Finding the strain along [010] under uniaxial stress that gives Si4Ge3Sn (Cm) a chosen volume per atom

Our task is to find the strain along [010] under uniaxial stress at which Si4Ge3Sn (Cm) has a volume per atom of 23.04 Å³, within 0.01 Å³. Calculations with PET-MAD-S 1.6, run in UPET, will answer it. The choice is restricted to 0, +0.8, +1.6 and +2.4 %, since these are the only settings at which a run can be made.

The first run, at +1.6 %, gives 22.95 Å³. So far the value is too low. Physics gives a clear hint here: stretching a crystal usually gives it more volume. Following that hint, we move to +2.4 % and obtain 23.04 Å³. This result lies within the tolerance, which completes the search.